Which of the crystals of space group P3m1 comes closest to a target effective electron mass?

Problem: among 15 crystals of space group P3m1, find one with an effective electron mass within 0.04 mₑ of 0.47 mₑ. Method: PBEsol, in FLEUR MaX-R8.1, calculating one candidate after another. Before these calculations, the structures were relaxed with a different method, PBE.

We start from known values. The minimum direct gap of each candidate has been calculated before, and the table shows the results.

```
candidate  minimum direct gap (eV)
Al3As2P                        1.9
Zn2CdTe3                       0.6
LaLuO3                         4.3
Si3PbC4                        1.0
MgZn2CdO4                      0.4
AlGaInN3                       1.7
ScGaN2                         2.1
LuYO3                          3.9
MgHgS2                         0.7
Al3AsP2                        2.3
Zn2CdSe3                       0.6
LaScO3                         3.6
CuScO2                         1.3
Zn2TeSe                        0.4
InBN2                          0.8
```

We can be guided by a trend seen before in crystals of space group P3m1: those with a larger minimum direct gap mostly have a larger effective electron mass.

1. The first candidate is LaLuO3, and its effective electron mass comes out as 1.15 mₑ.
2. We are above the target, so we move to AlGaInN3, with a smaller minimum direct gap of 1.7 eV. Its result is 0.27 mₑ.
3. The linear estimate from the last two results is a minimum direct gap of about 2.3 eV. We take Al3AsP2, whose minimum direct gap of 2.3 eV is nearest, and obtain 0.32 mₑ.
4. A straight line through the last two results puts the target at a minimum direct gap of about 4.1 eV. Of the remaining crystals, LuYO3 comes nearest (3.9 eV), and it gives 0.43 mₑ.

This is the crystal we were looking for, so the search ends after four runs.